This memo sets out a search among 13 titanium vacancies for a defect formation energy of 14.64 eV within 0.50 eV, calculating one candidate at a time with r2SCAN in the unnamed code. The table below lists the outward shift of the neighbours of every candidate, as obtained in earlier calculations.

| candidate | crystal structure | defect | mean outward shift of neighbours (Å) |
|---|---|---|---|
| ZrTi2Pb3O9 | Pmm2 | Ti vacancy, cell of 29 atoms | 0.2 |
| Hf3Ti3C2N4 | Cm | Ti vacancy (next to 3 C and 3 N), cell of 35 atoms | 0.1 |
| TiB2 | P6/mmm | Ti vacancy, cell of 23 atoms | 0.0 |
| BaSrTi2O6 | R3m | Ti vacancy (site 1 of 2), cell of 39 atoms | 0.1 |
| TiSiC2 | Cm | Ti vacancy (site 5 of 5), cell of 39 atoms | 0.4 |
| Ti4Si3Ge | P2/m | Ti vacancy (site 1 of 2), cell of 31 atoms | -0.1 |
| Ti5Ni4P4 | I4/m | Ti vacancy (11-fold site), cell of 25 atoms | 0.0 |
| TiNbSiGe | Cm | Ti vacancy, cell of 31 atoms | -0.1 |
| ZrTiSi4 | Amm2 | Ti vacancy, cell of 29 atoms | -0.1 |
| TiTaC2 | R-3m | Ti vacancy, cell of 27 atoms | 0.1 |
| Ti | fcc | Ti vacancy, cell of 35 atoms | 0.0 |
| ZrHf2TiO8 | I-4 | Ti vacancy, cell of 47 atoms | 0.2 |
| ZrTi4N5 | C2/m | Ti vacancy (site 1 of 2), cell of 29 atoms | 0.1 |

Earlier results for titanium vacancies show that those with a larger outward shift of the neighbours mostly have a higher defect formation energy. This guides the choice of candidates.

Starting with the Ti vacancy in Ti5Ni4P4, the defect formation energy comes out at 3.23 eV.

This is below the target, so a crystal with a larger outward shift of the neighbours was chosen next: the Ti vacancy in ZrTi2Pb3O9, whose outward shift of the neighbours is 0.2 Å. It gives 14.48 eV.

That matches the target of 14.64 eV, so this is the crystal being looked for.